The task is to find the biaxial strain in the (0001) plane at which the in-plane stress of SrCa2As2 (P-3m1) reaches 1.585 GPa, within 0.200 GPa. r2SCAN calculations in the unnamed code provide the answer. The available runs cover -2.4, -1.2, +1.2 and +2.4 % and no settings in between.

Starting at +1.2 %, the result is 0.875 GPa. The current result is too low, and more stretching needs more tensile stress. The search therefore tries +2.4 % next and obtains 1.642 GPa. That meets the target of 1.585 GPa within the tolerance, and the search stops.